# Search among films that contain chlorine for a crystal with the wanted minimum direct gap

This search looks for a crystal with a minimum direct gap of 1.127 eV, within 0.100 eV, among 11 films that contain chlorine. Each candidate in turn gets a PBEsol calculation in GPAW 26.7.0.

For each candidate, earlier calculations supply the mean nearest-neighbour distance, shown in the table that follows.

| candidate | crystal structure | film | mean nearest-neighbour distance (Å) |
|---|---|---|---|
| PbCl2(110) | fluorite | 12.2 Å | 2.862 |
| Na2BrCl(110) | P4/mmm | 11.5 Å | 2.830 |
| Sr2Cl3F(010) | – | 13 Å, F at the surface | 2.696 |
| Li4PCl(11-20) | R-3m | 10.5 Å | 2.400 |
| Rb2K3Cl5(010) | C2/m | 5.3 Å | 3.155 |
| Rb2CdCl4(100) | I4/mmm | 10.4 Å | 2.748 |
| KCl(110) | rock salt | 8.8 Å | 3.027 |
| NaAgBrCl(11-20) | R3m | 8.1 Å | 2.638 |
| Cd2PCl(11-20) | R3m | 8.6 Å | 2.486 |
| K5Br2Cl3(100) | Immm | 6.7 Å | 3.088 |
| Cu2AsCl(11-20) | P3m1 | 5.0 Å | 2.300 |

Among films that contain chlorine, a larger mean nearest-neighbour distance mostly goes with a larger minimum direct gap, according to earlier results. The search uses this to choose among the candidates.

The first candidate is NaAgBrCl(11-20), with a minimum direct gap of 2.349 eV. The result lies above the target. We move to a smaller mean nearest-neighbour distance and take Li4PCl(11-20) (2.400 Å), which yields 1.195 eV. After two runs, Li4PCl(11-20) reaches 1.195 eV and so meets the target of 1.127 eV.